The search is for a crystal among 14 crystals of space group C2/m whose band gap is 3.1 eV, within 0.3 eV. Candidates are calculated one at a time with GLLB-SC in GPAW 26.7.0. The crystal structures had been relaxed beforehand with PBE.

The search can draw on the mean atomic mass of each candidate, already known and given in the table below.

| candidate | mean atomic mass (u) |
|---|---|
| SiSn3O8 | 43 |
| Zr3SiO8 | 36 |
| Si4Ge | 37 |
| CsRbSc2Se4 | 78 |
| Na2CO3 | 18 |
| CsRbLi4Cl6 | 38 |
| Al2O3 | 20 |
| Pb6SeS5 | 124 |
| Al2Se3 | 58 |
| AlGaCu2O4 | 36 |
| GePbBr4 | 100 |
| YIn3N4 | 61 |
| Al2S3 | 30 |
| AlIn2Cu3O6 | 45 |

Among crystals of space group C2/m, a higher mean atomic mass has mostly gone together with a smaller band gap in earlier results, and the choice of candidates follows this trend. For Al2O3, the first candidate, the calculated band gap is 7.8 eV. The value exceeds the target, so the search moves to a higher mean atomic mass, taking YIn3N4 (61 u). Its result is 0.9 eV. The last two results, joined by a straight line, point to a mean atomic mass of about 48 u. The next candidate is AlIn2Cu3O6, whose mean atomic mass of 45 u comes closest, and it gives 1.9 eV. A linear estimate from the last two results places the target near a mean atomic mass of 26 u. The closest remaining candidate is Al2S3, at 30 u, which yields 3.5 eV. To bring the value down, a crystal with a higher mean atomic mass is needed. Zr3SiO8, with 36 u, gives 5.2 eV. The result for Zr3SiO8 moved away from the target, against the rule of thumb, so the mean atomic mass is not all that counts. The search goes on. To bring the value down, a crystal with a higher mean atomic mass is needed. SiSn3O8, with 43 u, gives 3.0 eV. With this result the search is complete after six runs, and this crystal is the one sought.